### Finding the right strain along [100] under uniaxial stress for a target lattice thermal conductivity at 300 K of AlInP2 (P-4m2)

We want to find the strain along [100] under uniaxial stress at which AlInP2 (P-4m2) has a lattice thermal conductivity at 300 K of 33.4 W/(m K), to within 0.1 W/(m K). The calculations use PET-OMat-S in UPET. Only the settings -3.6, -2.4, -1.2 and 0 % can actually be computed here.

At 0 %, the first result is 34.5 W/(m K). We started at the edge of the range and landed too high. From here the search can only go one way, so we try −2.4 %. This gives 33.8 W/(m K). Going by a straight line through the two latest runs, the target sits at about −3.8 %. We run at −3.6 % and obtain 33.4 W/(m K). That meets the target, so we stop after three runs.